### Finding the biaxial strain in the (0001) plane that gives Al4Te2SeS (P3m1) a target mean nearest-neighbour distance

At what biaxial strain in the (0001) plane does the mean nearest-neighbour distance of Al4Te2SeS (P3m1) reach 2.5517 Å, to within 0.0020 Å? This is answered with a series of PBE+D3 calculations in Quantum ESPRESSO 7.5. Only the settings -3, -1.5, 0, +1.5 and +3 % are available for runs in this workflow.

At 0 %, the initial run yields 2.5251 Å. At this point the result is too low. It is known that stretching a crystal usually moves its atoms apart, so the search moves to +3 %, obtaining 2.5505 Å. As this falls within the tolerance, the search is complete after two runs.